We have 9 crystals of space group P6/mmm and want one whose volume per atom is 19.4 Å³, give or take 0.8 Å³. We calculate the volume per atom for one candidate after another with PBE in VASP 6.6.1. Here is the mean atomic mass for all the candidates, known before we begin:

```
candidate  mean atomic mass (u)
W3Sn2P                      137
RbTaAs2                     104
Zr3MoGe                      88
La3Si2Br                     92
CoSbH4                       31
BeCd2S3                      55
NbAl2C2                      34
LaNb2N2                      71
Mo2Ge                        88
```

We lean on a trend from earlier results. In crystals of space group P6/mmm, the ones with a higher mean atomic mass mostly show a larger volume per atom, and that tells us where to look.

First up is CoSbH4. It comes out at 9.7 Å³. The result is below the target, so we go for a higher mean atomic mass. With LaNb2N2, at 71 u, we get 19.5 Å³. That matches what we want, so this crystal is our answer.